Tuning the band gap of Ga2InP3 (Cm) through the share of P replaced by As

To find the share of P replaced by As at which Ga2InP3 (Cm) attains a band gap of 0.44 eV, within 0.06 eV, we performed a series of r2SCAN calculations with VASP 6.6.1. Since runs are possible only at 0, 16.7, 50, 83.3 and 100 %, the answer is restricted to these values.

The first calculation, at 50 %, gives 0.92 eV. This value is too high, and since a single run does not show in which direction to proceed, a second calculation was performed at 0 %, giving 1.53 eV.

Drawing a straight line through the last two points suggests that the target is reached at roughly 89 %. At the nearest available setting, 83.3 %, the calculation yields 0.59 eV. A straight line through the last two results reaches the target at about 97 %. The nearest available setting is 100 %, which gives 0.41 eV. This is close enough to the target of 0.44 eV to fall within the tolerance, which ended the search.